Screening single layers by minimum direct gap

Among 11 single layers, we seek one whose minimum direct gap is 1.31 eV, to within 0.03 eV. Runs in the unnamed plane-wave code with PBE give the minimum direct gap candidate by candidate.

The mean nearest-neighbour distance of each candidate is known from earlier calculations and appears below.

```
candidate  mean nearest-neighbour distance (Å)
As2Se3                                    2.52
ScGeSbTe4                                 2.91
MoTeS                                     2.51
NbReSeS3                                  2.43
As2S3                                     2.32
In4TeSeS2                                 2.61
HfSnS4                                    2.57
Ga2TeSe                                   2.54
GaSnBiSe4                                 2.82
As2Te3                                    2.73
ZrTeSe                                    2.77
```

The choice follows a trend seen in earlier results for single layers. Those with a larger mean nearest-neighbour distance mostly have a smaller minimum direct gap.

1. The candidate As2Te3 goes first and gives 0.71 eV.
2. The result stays under the target. The next candidate, NbReSeS3, has a smaller mean nearest-neighbour distance (2.43 Å) and gives 1.38 eV.
3. The last two results, joined by a straight line, call for a mean nearest-neighbour distance near 2.46 Å. Among the candidates left, MoTeS at 2.51 Å comes nearest and gives 1.31 eV.

The value falls within the tolerance, which makes this the crystal the search looks for.